Biaxial strain in the (100) plane as a control on the volume per atom of SrPdO2 (P4/mmm)

We ask at which biaxial strain in the (100) plane the volume per atom of SrPdO2 (P4/mmm) reaches 13.87 Å³, within 0.03 Å³, and answer this with calculations using PET-MAD-S 1.6 in UPET 0.3.1. We restrict the runs to -1, 0, +1 and +2 %, and no intermediate settings are computed.

At +2 %, the first calculation yields 14.53 Å³. The value so far is too high. Since stretching a crystal usually gives it more volume, the search moves to +1 %, which gives 14.31 Å³. The two most recent runs define a straight line that meets the target at about -1.0 %. The run at -1 %, the nearest available setting, gives 13.88 Å³. The value now falls within the tolerance, which ends the search after three runs.